The question is which biaxial strain in the (001) plane brings the density of K2OsBrCl5 (I4mm) to 3.46 g/cm³, within 0.01 g/cm³. Calculations with PBE in VASP answer it. Runs are possible only at -3, -1.5, 0, +1.5 and +3 %.

The search starts at +1.5 %. The result is 3.36 g/cm³. So far the result is too low. Since stretching a crystal usually lowers its density, the next setting is -1.5 %. It gave 3.46 g/cm³. The result lies within the tolerance. No further runs are needed.